Here there are 13 lead-doped crystals, and the goal is the one whose change in volume per atom comes to 3.13 %, within 0.20 %. Each candidate is calculated separately with r2SCAN+SOC, using the unnamed plane-wave code. The earlier calculations give us the distance to the site's neighbours of every candidate, as the table shows:

| candidate | crystal structure | defect | mean distance to neighbours (Å) |
|---|---|---|---|
| Ti3In | P6_3/mmc | Pb-doped, cell of 24 atoms | 2.96 |
| ZrN | rock salt | Pb-doped, cell of 32 atoms | 2.44 |
| NaLiTaNbO6 | R3 | Pb-doped, cell of 40 atoms | 2.56 |
| AlAgO2 | R-3m | Pb-doped, cell of 28 atoms | 2.20 |
| ZnSnAs2 | I-42d | Pb-doped, cell of 32 atoms | 2.70 |
| AlCo | CsCl type | Pb-doped, cell of 32 atoms | 2.54 |
| Ti2O3 | R-3c | Pb-doped, cell of 40 atoms | 2.40 |
| InNi3Sn2 | P6/mmm | Pb-doped, cell of 36 atoms | 2.66 |
| Al3Ni2 | P-3m1 | Pb-doped, cell of 30 atoms | 2.78 |
| CdP2 | Pna2_1 | Pb-doped, cell of 24 atoms | 2.59 |
| Ga3In2Sb5 | R3m | Pb-doped, cell of 30 atoms | 2.91 |
| Ta2GaC | P6_3/mmc | Pb-doped, cell of 32 atoms | 3.01 |
| Ga4InCu3O8 | Pmm2 | Pb-doped, cell of 32 atoms | 2.20 |

Among earlier results for lead-doped crystals, those with a larger distance to the site's neighbours mostly have a smaller change in volume per atom, so that is what guides the choice here. Beginning with Pb-doped Ta2GaC, we get a change in volume per atom of 1.78 %. We're below the target, so we pick Pb-doped Al3Ni2, whose distance to the site's neighbours of 2.78 Å is smaller. That gives 2.32 %. A straight line through the last two results puts the target at a distance to the site's neighbours of about 2.43 Å. Among the candidates left, Pb-doped ZrN comes nearest with 2.44 Å, and it gives 2.68 %. Since that is too low, Pb-doped Ti2O3, with a smaller distance to the site's neighbours of 2.40 Å, is next. Result: 3.05 %. So this is the crystal we were looking for.